The question is this. At which pressure does the volume per atom of ZrHf2SiSe8 (Amm2) reach 24.3 Å³, within 0.1 Å³? Calculations with PBE+D3(BJ) in GPAW will answer it. The choice of setting is limited. A run can be made at 0, 0.5, 1 and 1.5 GPa only.

We begin at 1 GPa. The result is 24.0 Å³.

The current value is too low. We recall that pressure lowers the volume per atom. This points to 0.5 GPa as the next setting, and the calculation gives 24.3 Å³.

This meets the target. At 0.5 GPa, the value is 24.3 Å³, close enough to 24.3 Å³. The search took two runs.